Suppose we need a crystal with a change in volume per atom of -3.308 %, within 0.080 %, and we have 13 point defects in crystals that contain phosphorus to choose from. The change in volume per atom is calculated with PET-OMAD-S in UPET, one candidate at a time. Before we start, it helps to look at what earlier calculations tell us. The following table gives the distance to the site's neighbours for each candidate.

<table>
<tr><th>candidate</th><th>crystal structure</th><th>defect</th><th>mean distance to neighbours (Å)</th></tr>
<tr><td>InP</td><td>wurtzite</td><td>Hg-doped, cell of 48 atoms</td><td>2.5245</td></tr>
<tr><td>YCuAsP</td><td>P4/nmm</td><td>25% Pb</td><td>2.9191</td></tr>
<tr><td>Al2Ga2AsPN2</td><td>P2</td><td>C-doped, cell of 32 atoms</td><td>1.9859</td></tr>
<tr><td>Nb4As3P</td><td>Cm</td><td>C-doped, cell of 48 atoms</td><td>2.3616</td></tr>
<tr><td>Nb4AsP3</td><td>Cm</td><td>Si-doped, +1% biaxial strain in the (001) plane, cell of 24 atoms</td><td>2.5615</td></tr>
<tr><td>TlBAsP</td><td>R3m</td><td>14.3% Ge</td><td>2.2019</td></tr>
<tr><td>GaIn3AsP3</td><td>Pmm2</td><td>16.7% Cd</td><td>2.5383</td></tr>
<tr><td>MgSiP2</td><td>I-42d</td><td>Sb-doped, cell of 64 atoms</td><td>2.4900</td></tr>
<tr><td>AlGa4AsP4</td><td>R3m</td><td>Zn-doped, cell of 30 atoms</td><td>2.3495</td></tr>
<tr><td>K4Na4AsPCl2</td><td>Pm</td><td>Se-doped, cell of 24 atoms</td><td>3.2346</td></tr>
<tr><td>Ga2In2AsP3</td><td>R3m</td><td>Si-doped, cell of 32 atoms</td><td>2.4419</td></tr>
<tr><td>BaAl2P2</td><td>P6_3/mmc</td><td>Se-doped, cell of 30 atoms</td><td>2.6107</td></tr>
<tr><td>Al2AsP</td><td>R3m</td><td>Se-doped, cell of 28 atoms</td><td>2.5425</td></tr>
</table>

For point defects in crystals that contain phosphorus, earlier results suggest that a larger distance to the site's neighbours usually goes together with a larger change in volume per atom. This gives us a useful hint about which candidate to try next. Our first choice is GaIn3AsP3 with 16.7% Cd. Its change in volume per atom turns out to be -0.399 %. This is too high, so we next try a crystal with a smaller distance to the site's neighbours: C-doped Al2Ga2AsPN2, whose distance to the site's neighbours is 1.9859 Å. It gives -3.276 %. With this result we have found the crystal we were after, and no further calculations are needed. In total, the search for -3.308 % took two runs.